Search over the biaxial strain in the (110) plane for AlP (zinc blende), target strain normal to the plane -0.498 %, tolerance 0.070 %. Method MACE-MPA-0, program MACE. Runs can be set up at -1, -0.5, +0.5 and +1 %. Intermediate settings are not possible.

The first calculation, at -1 %, yields 0.742 %. So far the value is too high. The next run uses +0.5 %, chosen because a crystal that is stretched in a plane usually gets thinner across it. It gives -0.352 %. Not yet far enough. Continuing in the same direction to +1 % gives -0.693 %. +0.5 % and +1 % are adjacent settings. The target -0.498 % lies between their results, but neither is within tolerance. Closest: +0.5 %, with -0.352 %. Linear interpolation between the two reaches the target at about +0.71 %.